At which share of Sn replaced by Pb does Sn (I4_1/amd) have a lattice parameter a of 5.9315 Å, to within 0.0200 Å? Calculations with PBEsol in the unnamed code are used to answer this. We can run the calculations at 0, 25, 50, 75 and 100 %, and at no other settings.

A first run at 50 % comes out at 6.0381 Å. As the value is above the target and the direction is not yet known, a run at 75 % follows. The result is 6.1214 Å. Following a linear estimate from the last two results, the target lies near 18 %, so the next run is at 25 %. It gives 5.9284 Å. With this result inside the tolerance, no further runs are needed.